A worked example: setting the shear modulus of AlAs (rock salt) through the share of As replaced by P

In this example we ask at which share of As replaced by P the shear modulus of AlAs (rock salt) reaches 46.76 GPa, within 0.40 GPa. We answer the question with calculations using PET-OMat-S in UPET. Only the settings 0, 25, 50, 75 and 100 % are available for the calculations.

We begin at 0 % and obtain 39.45 GPa. With the first run at an end of the range and its result too low, the remaining candidates lie on one side. 25 % is run next and gives 43.16 GPa. A linear estimate from the last two runs places the target near 49 %. The closest setting we can use is 50 %, and there the result is 45.64 GPa. The change went the right way but fell short. A further step, to 75 %, yields 46.52 GPa. The result meets the target of 46.76 GPa within the tolerance, and no further runs are needed.

For reference, every run from the preceding steps is collected in the following table, in the order of execution.

```
share replaced (%)	shear modulus (GPa)
0	39.45
25	43.16
50	45.64
75	46.52
```